I tried to identify which of 12 crystals that contain selenium has a maximum zone-centre phonon frequency without LO shift matching 540 cm⁻¹ within 10 cm⁻¹. For this I ran PBEsol calculations in the unnamed code, one candidate at a time. I started from earlier calculations of the volume per atom, which I collected for all candidates in this table:

```json
[
  {"candidate": "Al3AuAs2Se2 (P-4m2)", "volume per atom (Å³)": 23.40},
  {"candidate": "Zn2TeSe (I-42d)", "volume per atom (Å³)": 25.00},
  {"candidate": "GaCu2BSe4 (I-4)", "volume per atom (Å³)": 18.93},
  {"candidate": "Ge3TeSe2 (C2/c)", "volume per atom (Å³)": 22.91},
  {"candidate": "In2CuSbSe2 (I-4m2)", "volume per atom (Å³)": 27.38},
  {"candidate": "Mg5ZnSe6 (P4/mmm)", "volume per atom (Å³)": 19.92},
  {"candidate": "CuSe (P4_2/mmc)", "volume per atom (Å³)": 20.44},
  {"candidate": "PtSe (P4_2/mmc)", "volume per atom (Å³)": 21.30},
  {"candidate": "K3NaSe2O8 (P-3m1)", "volume per atom (Å³)": 15.90},
  {"candidate": "W2MoSe9 (Cmmm)", "volume per atom (Å³)": 31.73},
  {"candidate": "Sn8Te4SeS3 (R-3m)", "volume per atom (Å³)": 27.44},
  {"candidate": "LiTaCu2Se4 (P-42m)", "volume per atom (Å³)": 24.15}
]
```

Since earlier results for crystals that contain selenium show that a larger volume per atom mostly means a lower maximum zone-centre phonon frequency without LO shift, I used the volume per atom to decide where to look next.

I began the search with Al3AuAs2Se2 and obtained 384 cm⁻¹. The value was too low. I therefore picked CuSe, with a smaller volume per atom of 20.44 Å³, and got 254 cm⁻¹. The result of CuSe went against the trend I had assumed, which means the volume per atom does not explain everything. I continued with the remaining candidates. To bring the result up, I went to K3NaSe2O8, which has a smaller volume per atom (15.90 Å³). Its result was 904 cm⁻¹. From a linear estimate based on the last two results, the target should lie near a volume per atom of 18.44 Å³. The closest remaining candidate was GaCu2BSe4, at 18.93 Å³, which gave 539 cm⁻¹. So this is the crystal I was searching for, and I stopped at this point.